# Tuning the uniaxial stress of Rb2Sn2O5 (P4/mmm) by strain along [100] under uniaxial stress

The aim was to find the strain along [100] under uniaxial stress at which the uniaxial stress of Rb2Sn2O5 (P4/mmm) reached 0.756 GPa, within 0.100 GPa. This was done with PBE calculations in VASP. The calculations were restricted to the settings -2.4, -1.2, +1.2 and +2.4 %, and no other values were accessible.

A first run was made at -1.2 % and gave -0.522 GPa. At this stage the result was too low. It is known that more stretching needs more tensile stress, so the search moved to +1.2 %. There the value was 0.729 GPa. The result lay within the tolerance of the target, so the search for 0.756 GPa was complete after two runs.